## Search among films with (10-10) faces for a target ionisation energy

The task is to find which of 12 films with (10-10) faces has an ionisation energy of 7.1 eV, to within 0.1 eV. The ionisation energy is calculated for one candidate at a time with LDA in GPAW. Relaxed structures from r2SCAN served as the starting point for these calculations.

Values of band gap from earlier calculations are available for all candidates and are given here.

| candidate | crystal structure | film | band gap (eV) |
|---|---|---|---|
| BP(10-10) | wurtzite | 13.8 Å | 0.4 |
| MgZnO2(10-10) | R-3m | 5.2 Å | 0.6 |
| InN(10-10) | wurtzite | 6.1 Å | 0.6 |
| AlP(10-10) | wurtzite | 10.0 Å | 1.8 |
| ZnS(10-10) | wurtzite | 6.6 Å | 2.3 |
| HgSe(10-10) | P3_121 | 13.5 Å | 1.0 |
| ZnSe(10-10) | P6_3mc | 3.4 Å | 2.1 |
| Ge(10-10) | P6_3/mmc | 6.9 Å, H-capped | 1.0 |
| Al2GaB3N6(10-10) | P31m | 12.8 Å | 2.6 |
| SiC(10-10) | wurtzite | 10.7 Å, H-capped | 2.6 |
| SiO2(10-10) | R32 | 4.6 Å | 4.0 |
| ScAl2GaO6(10-10) | P-3m1 | 10.9 Å | 2.4 |

Past results for films with (10-10) faces suggest that a larger band gap mostly means a higher ionisation energy, and this is used to guide the search. BP(10-10) was calculated first and gives 5.1 eV. This is below the target, so a crystal with a larger band gap was chosen next: SiC(10-10), whose band gap is 2.6 eV. It gives 5.1 eV. The value falls short of the target. We therefore moved to SiO2(10-10), whose band gap is larger at 4.0 eV, and obtained 7.1 eV. This is the crystal sought, and the search ends after three runs.